The minimum direct gap of N2O (Pnma) should come to 9.94 eV, give or take 0.04 eV. We vary the pressure and compute the minimum direct gap with G0W0@PBEsol in VASP. The structures were relaxed beforehand with HSE06+D3. The search is limited to 0, 1, 2 and 4 GPa. Runs at other settings are not possible.

First run: 0 GPa, giving 10.77 eV. The first run used an end setting and gave a value that was too high. Only settings on one side remain. The next is 2 GPa, which gives 10.18 eV. That is closer, but not there yet. Going further, to 4 GPa, gives 9.91 eV. This is within the tolerance, so the search ends.

Below is the full list of runs, in the order they were made.

| pressure (GPa) | minimum direct gap (eV) |
|---|---|
| 0 | 10.77 |
| 2 | 10.18 |
| 4 | 9.91 |